The question was which strain along [100] under uniaxial stress gave SiGeO4 (Cmmm) a minimum direct gap of 3.82 eV, within 0.01 eV. It was answered with calculations using r2SCAN in VASP 6.6.1. The set of settings at which runs could be made was restricted to 0, +1, +2 and +3 %.

At +2 %, the first run gave 3.86 eV. The value was above the target. Since one run gave no direction, a second run followed at 0 %, giving 3.97 eV. The last two runs, joined by a straight line, pointed to about +2.7 %. At +3 %, the closest available setting, the result was 3.82 eV. This value was accepted as within the tolerance, which ended the search.